At which biaxial strain in the (11-20) plane does the band gap of MgZnSn2O6 (R3) come to 1.703 eV within 0.008 eV? This was determined from a series of PBE calculations performed with Quantum ESPRESSO 7.5. Runs are available at 0, +1, +2 and +3 % and at no other settings.

The first run, at +1 %, gives 1.807 eV.
As the result lies above the target and one point alone does not show which way to proceed, we tried 0 % next, obtaining 1.852 eV.
A linear estimate based on the last two points places the target near +3.3 %. We therefore ran at +3 %, the closest setting available, and obtained 1.702 eV.
With the target of 1.703 eV now matched within the tolerance, the search ends after three runs.